This brief searches 10 films that contain cadmium for one whose work function is 3.768 eV, to within 0.060 eV. Each candidate is calculated in turn with r2SCAN, using the unnamed plane-wave code.

Below, the mean nearest-neighbour distance of each candidate is given as found in earlier calculations.

| candidate | crystal structure | film | mean nearest-neighbour distance (Å) |
|---|---|---|---|
| CdSe(110) | rock salt | 6.0 Å | 2.788 |
| LiHf2Cd(110) | – | 9 Å, Li at the surface | 2.922 |
| BaCdAgGe2(100) | – | 9 Å, Cd at the surface | 2.733 |
| CdGeAsP(11-20) | R3m | 6.1 Å | 2.410 |
| Cd3SeS2(11-20) | P-3m1 | 5.8 Å | 2.696 |
| ThLa2Cd6(11-20) | – | 8 Å, La at the surface | 3.037 |
| Hf2TlCd(110) | – | 9 Å, Tl at the surface | 3.028 |
| Cd2TeSe(110) | – | 8 Å, Te at the surface | 2.791 |
| Mg3Cd2Cu20P10(001) | – | 9 Å, Cd at the surface | 2.299 |
| ZnCd3O4(010) | C2/m | 4.9 Å | 2.102 |

Among films that contain cadmium, a larger mean nearest-neighbour distance mostly goes with a smaller work function, according to earlier results. The search uses this to choose the next candidate.

The first candidate is ZnCd3O4(010), and its work function comes out as 4.799 eV. The result lies above the target. The next candidate therefore has a larger mean nearest-neighbour distance: Cd3SeS2(11-20), at 2.696 Å, which gives 4.980 eV. Contrary to the rule of thumb, Cd3SeS2(11-20) took the value further from the target. The mean nearest-neighbour distance is clearly not all that counts, and the search continues. Since the value is too high, we turn to Hf2TlCd(110), with a larger mean nearest-neighbour distance of 3.028 Å. The result is 4.010 eV. Too high. A larger mean nearest-neighbour distance should help, so ThLa2Cd6(11-20) (3.037 Å) comes next and yields 3.734 eV. That matches the target of 3.768 eV, so this is the crystal that was sought.